I want the share of Zr replaced by Hf at which Zr2NiPtGe2 (P-4m2) has a density of 10.54 g/cm³, to within 0.10 g/cm³. To find it, I run PET-OMat-S calculations in UPET 0.3.1. Runs are only possible at 0, 33.3, 66.7, 83.3 and 100 %.

The first run, at 100 %, gives 11.50 g/cm³. Starting from the extreme setting gave a value that is too high, so I move inward to 66.7 %. The result is 10.56 g/cm³. This satisfies the tolerance, so no further run is needed.